For HfTi3C2N2 (Pmm2), we search for the strain along [010] under uniaxial stress that yields a volume per atom of 9.85 Å³, allowing a deviation of 0.01 Å³. Each trial is a calculation with GFN1-xTB in tblite 0.8.0. Runs can be made at -3, -1.5, 0, +1.5 and +3 %, but not at values in between or beyond these.

The search opens with a run at 0 %, and the result is 9.92 Å³. The result up to this point is too high. It is known that stretching a crystal usually gives it more volume, so the setting has to be shifted accordingly, and with -1.5 % the calculation gives 9.85 Å³. With this result inside the tolerance, the search stops, having taken two runs in total.